We look for a crystal with a minimum direct gap of 4.505 eV, within 0.200 eV. There are 11 crystals of four elements to choose from. Each candidate is calculated on its own, with HSE06@PBE in GPAW. Before these calculations, the structures were relaxed with a different method, PBE. The table below lists the known mean atomic mass of each candidate.

```
candidate    structure  mean atomic mass (u)
SnPb4Te4Se        Imm2                   154
Cs2Cd2I3Cl3      P-4m2                    98
KLaZr2O6          Pmm2                    46
ZnCdHgS3            Cm                    79
SiGeSn2O8          R3m                    39
Rb4PdPtF12        R-3m                    48
HfSiN2O             Cm                    50
Lu2Si3N4O3     P-42_1m                    45
Si2SnCO8          Pmmm                    26
Rb2Sn2I3Cl3       Pmmm                    90
TaAlPb2O6       P4/mmm                    72
```

This rule holds for crystals of four elements in earlier results: if the mean atomic mass is higher, the minimum direct gap is mostly smaller. It guides the search.

For KLaZr2O6, the first candidate, the minimum direct gap is 5.643 eV. The result is too high, so we go to a higher mean atomic mass. The next candidate is TaAlPb2O6 (mean atomic mass 72 u). We get 2.999 eV. A linear estimate from the last two results gives a mean atomic mass of about 57 u. Among the crystals left, HfSiN2O is nearest, at 50 u. It gives 4.497 eV. This is the crystal we were looking for.